We want the pressure at which the volume per atom of GaInTe2 (I222) reaches 28.81 Å³, within 0.10 Å³. PET-OMat-S calculations in UPET 0.3.1 answer this. Our data set gives results at 0, 0.5, 1 and 2 GPa only.

At 1 GPa the calculation gives 29.89 Å³. Our current result is too high. Because pressure lowers the volume per atom, we choose 2 GPa next. That run gives 28.80 Å³. This lies within the tolerance of the target, so the search ends.